# Which strain along [0001] under uniaxial stress gives Si2GeC (R3m) the wanted uniaxial stress

Target: a uniaxial stress of -5.5 GPa, within 0.6 GPa, for Si2GeC (R3m). Setting varied: strain along [0001] under uniaxial stress. Method: LDA in CP2K. No setting other than -3, -1.5, +1.5 and +3 % can be run.

Run one, at +1.5 %: 3.4 GPa. So far the result is too high. Because more stretching needs more tensile stress, the search moves to -1.5 %. The result there is -2.7 GPa. A straight line through the two latest results meets the target near -2.9 %, so the next run uses -3 % and gives -5.9 GPa. That result meets the target of -5.5 GPa within the tolerance. The search stops after three runs.